At which share of S replaced by Se does the band gap of MgHgS2 (P3m1) come to 0.863 eV, within 0.030 eV? Calculations with r2SCAN, run in VASP, are used to find out. The geometries come from an earlier relaxation with PBEsol. Calculations are available only at 0, 16.7, 66.7, 83.3 and 100 %.

Starting at 0 %, the result is 1.183 eV. A value above the target from the first run, taken at an end of the range, leaves only one direction open. Next in that direction is 66.7 %, with a result of 0.842 eV. As this is within the tolerance around the target, the search ends. By interpolation, a value of exactly 0.863 eV corresponds to about 62.6 %.